Locating a prescribed formation energy among crystals that contain aluminium

Of 14 crystals that contain aluminium, one with a formation energy of −2.563 eV/atom, within 0.100 eV/atom, is sought. Each candidate is calculated in turn with PBE in CP2K. Values of mean nearest-neighbour distance from earlier calculations are as follows.

<table>
<tr><th>candidate</th><th>structure</th><th>mean nearest-neighbour distance (Å)</th></tr>
<tr><td>TiAlCo</td><td>P3m1</td><td>2.49</td></tr>
<tr><td>ScAl2Ga3P6</td><td>P3m1</td><td>2.41</td></tr>
<tr><td>AlInS3</td><td>R3c</td><td>2.44</td></tr>
<tr><td>Al2GaAs3</td><td>I-4m2</td><td>2.48</td></tr>
<tr><td>MgAlCuAs2</td><td>Pmmm</td><td>2.58</td></tr>
<tr><td>AlW</td><td>WC type</td><td>2.77</td></tr>
<tr><td>CaAl2Ga2O7</td><td>P-1</td><td>1.83</td></tr>
<tr><td>Al2GaP2N</td><td>I-4m2</td><td>2.18</td></tr>
<tr><td>AlGa4N5</td><td>C2/m</td><td>2.10</td></tr>
<tr><td>NbAlMo2</td><td>P4/mmm</td><td>2.72</td></tr>
<tr><td>Al3Ga2As3P2</td><td>Cm</td><td>2.42</td></tr>
<tr><td>LaAl2B</td><td>P6_222</td><td>2.44</td></tr>
<tr><td>ScAl2InO6</td><td>R3</td><td>1.94</td></tr>
<tr><td>Al3In2SbAs4</td><td>Cm</td><td>2.54</td></tr>
</table>

Earlier results for crystals that contain aluminium show that those with a larger mean nearest-neighbour distance mostly have a higher formation energy. This guides the choice among the candidates.

1. Run 1, ScAl2Ga3P6: −0.584 eV/atom.
2. Since the last result is too high, the next candidate has a smaller mean nearest-neighbour distance: CaAl2Ga2O7, at 1.83 Å, giving −2.519 eV/atom.

The result matches the target −2.563 eV/atom, so this is the crystal looked for. The search stops after two runs.